## The thickness of a film with (11-20) faces at which Cd2TeSe (R3m) reaches a target minimum direct gap

For Cd2TeSe (R3m), we search for the thickness of a film with (11-20) faces that gives a minimum direct gap of 1.9 eV within 0.1 eV. The calculations use PBEsol in GPAW 26.7.0. The available settings are 4.5, 6.7, 8.9 and 11.1 Å, and no others.

The first run, at 6.7 Å, gives 1.4 eV.

This lies below the target, and a single run does not show which way to go, so we make a second run at 8.9 Å, which gives 1.3 eV.

This moves away from the target, so the next run lies on the other side, at 4.5 Å. It gives 1.9 eV.

This is close enough to the target of 1.9 eV, which ends the search after three runs.